### Finding the strain along [001] under uniaxial stress that gives Ag3Sb (Pmm2) a target volume per atom

Target: a volume per atom of 18.931 Å³ for Ag3Sb (Pmm2), within 0.005 Å³. The strain along [001] under uniaxial stress is varied. Runs use PBEsol in VASP 6.6.1. Runs are available only at -2, -1, 0, +1 and +2 %.

The search starts at 0 %. The result is 18.858 Å³. The value so far is too low. Since stretching a crystal usually gives it more volume, the next setting is +2 %. It gives 18.930 Å³. That is close enough to 18.931 Å³. Search done after two runs.